## Determination of the pressure at which NiPtSi2 (Pmc2_1) attains a target maximum zone-centre phonon frequency without LO shift

Calculations with PET-OMAD-S in UPET 0.3.1 were used to find the pressure that brings the maximum zone-centre phonon frequency without LO shift of NiPtSi2 (Pmc2_1) to 422.36 cm⁻¹ within 2.00 cm⁻¹. Within this data set, the setting takes the values 0, 5, 10 and 15 GPa only.

The search starts at 0 GPa, with a result of 410.53 cm⁻¹. An end setting was used first and its value is too low. Only one side is left to search, and 10 GPa comes next, with 435.86 cm⁻¹. Drawing a straight line through the last two points places the target at about 4.7 GPa. The run at 5 GPa, the nearest available setting, gives 423.07 cm⁻¹. This value lies within the tolerance of the target, and the search stops here.